Searching crystals that contain germanium for a target effective hole mass

To find a crystal with an effective hole mass of 0.293 mₑ (tolerance 0.060 mₑ) among 10 crystals that contain germanium, we calculated candidates individually with r2SCAN in GPAW. Earlier calculations provide the band gap for every candidate, as given below.

```
candidate  structure  band gap (eV)
TiGeO4          Cmmm          1.682
Si2GeCO8          C2          5.399
GeSnTeSe          Cm          0.317
SrGe6N8         Imm2          3.393
Ge2O3         P2_1/c          2.172
LiAgGeS3        P2_1          2.028
GeC           P6_3mc          2.458
GeC5            P3m1          1.213
Si3Ge5Sn2       Imm2          0.495
Si2GeSnO8        P-1          3.360
```

For crystals that contain germanium, earlier results indicate that the effective hole mass is mostly larger where the band gap is larger. This served as a guide in the search.

1. The first candidate, TiGeO4, gives an effective hole mass of 1.673 mₑ.
2. Being too high, the value calls for a smaller band gap. For GeSnTeSe, with 0.317 eV, the result is 0.296 mₑ.

Accordingly, this is the crystal being sought, found after two runs.